## Crystals of four elements screened by mean nearest-neighbour distance

The search covers 16 crystals of four elements. Goal: a mean nearest-neighbour distance of 1.9511 Å, within 0.0400 Å. Each candidate is run separately with rev-vdW-DF2 in VASP.

Already at hand is the mean atomic mass of every candidate:

\begin{tabular}{lr}
\hline
candidate & mean atomic mass (u) \\
\hline
WMo2Se2S4 (P3m1) & 74 \\
VWTe2Se2 (P-6m2) & 108 \\
GaBiSb2Te6 (R3m) & 129 \\
ScSb3Te2Se4 (Cm) & 98 \\
AgBiTeCl2 (Cmcm) & 103 \\
YAlB2N4 (P-6m2) & 24 \\
In3B3AsN5 (P3m1) & 43 \\
NbSi3SnC3 (P3m1) & 41 \\
BeCu2SiC2 (P-6m2) & 31 \\
TiTa2Mo2Se10 (P3m1) & 93 \\
NbMoSeS3 (P3m1) & 61 \\
SiPbSbAs (R3m) & 108 \\
TaWSeS3 (P3m1) & 90 \\
Ca2Si2Te3S3 (C2/m) & 62 \\
GePbSeC (P3m1) & 93 \\
Hf2TeSeS2 (P3m1) & 105 \\
\hline
\end{tabular}

Earlier results for crystals of four elements show that a higher mean atomic mass mostly goes with a larger mean nearest-neighbour distance. This guides the choice.

1. Starting with AgBiTeCl2 gives 2.8454 Å.
2. Above target, so YAlB2N4 is chosen for its lower mean atomic mass of 24 u. It yields 1.8359 Å.
3. The last two points suggest, on a straight line, a mean atomic mass of about 33 u. With 31 u, BeCu2SiC2 is the closest remaining choice, giving 1.9654 Å.

The search ends here, after three runs. This crystal is the one sought.